This section looks for a crystal among 10 crystals that contain iron whose volume per atom is 12.76 Å³, give or take 0.09 Å³. Candidates are calculated one by one with EAM in LAMMPS 22 Jul 2025.

The mean atomic mass is already known for each candidate and is listed below.

| candidate | structure | mean atomic mass (u) |
|---|---|---|
| FeNiCu | P3m1 | 59.36 |
| Fe3Ni5Pt4 | Pmmm | 103.44 |
| Fe3Pd | R-3m | 68.49 |
| FeNi2 | CdI2 type | 57.74 |
| Fe3Co5 | Pmm2 | 57.78 |
| FePd | NiAs type | 81.13 |
| FeMo | CsCl type | 75.90 |
| Fe3Ni5Pt8 | Amm2 | 126.35 |
| FeCoNiPt | Pm | 92.14 |
| FeCoNi2 | Pmmm | 58.04 |

Among crystals that contain iron, earlier results indicate that the mean atomic mass and the volume per atom tend to rise together. This is used to guide the choice.

1. First up is FeCoNi2, which gives 11.11 Å³.
2. Since the result is below the target, the next candidate should have a higher mean atomic mass. We pick Fe3Ni5Pt4 (103.44 u), which gives 11.98 Å³.
3. That is too low, so we turn to a crystal with a higher mean atomic mass: Fe3Ni5Pt8, whose mean atomic mass is 126.35 u. It gives 12.69 Å³.

It therefore matches the target of 12.76 Å³, and the search is complete.